At what share of Ca replaced by Pb does CaF2 (fluorite) reach a mean nearest-neighbour distance of 2.564 Å, within 0.010 Å? I addressed this with a series of r2SCAN calculations in VASP. Calculations can be carried out only at the following settings: 0, 25, 50, 75 and 100 %.

I started the search at 75 %, which gave 2.448 Å.

The result is too low, but one point cannot show the direction of change, so I added a run at 25 %. This gave 2.397 Å.

The value moved away from the target. I therefore reversed direction and ran at 100 %, obtaining 2.563 Å.

This is close enough to 2.564 Å to fall within the tolerance, so no further runs were needed.